Using MACE-MPA-0 in MACE, we searched for the strain along [100] under uniaxial stress at which the mean nearest-neighbour distance of Ga2InAsP2 (Imm2) came to 2.4547 Å, within 0.0010 Å. Because runs were possible at -2.4, -1.2, 0, +1.2 and +2.4 % only, the search was restricted to this set of settings.

The search began at 0 %, with a result of 2.4483 Å.

At this point the value was too low. From physics, stretching a crystal usually moves its atoms apart. Following this, +1.2 % was run next and gave 2.4549 Å.

As this was close enough to 2.4547 Å, the search was finished.

By interpolating between the runs, I estimated that exactly 2.4547 Å would be reached at about +1.16 %.